Among 10 crystals that contain gallium, one is sought whose effective electron mass equals 0.300 mₑ to within 0.020 mₑ. Candidates are calculated in turn with LDA, using VASP.

Earlier calculations provide the band gap for every candidate. These values are given in the following table.

| candidate | structure | band gap (eV) |
|---|---|---|
| ScAl4GaN6 | P3m1 | 2.637 |
| AlGa6InAs8 | I-42m | 0.525 |
| AlGa4P5 | R3m | 1.393 |
| GaIn2AsP2 | P3m1 | 0.378 |
| Ga7AsP6 | R3m | 1.174 |
| YGaBiN3 | P3m1 | 0.486 |
| Al5GaN6 | P4/mmm | 2.758 |
| Ga3InO6 | R3 | 2.378 |
| Mg2GaAgTe4 | I-42m | 1.200 |
| GaP | zinc blende | 1.395 |

The selection is guided by a trend found earlier for crystals that contain gallium: those with a larger band gap tend to have a larger effective electron mass.

The search begins with Mg2GaAgTe4. Its effective electron mass is calculated to be 0.119 mₑ. The value lies below the target. The search therefore turns to GaP, whose band gap of 1.395 eV is larger, and obtains 0.313 mₑ. Its value lies within the tolerance, and this crystal is accordingly the one that was sought. The search required two runs.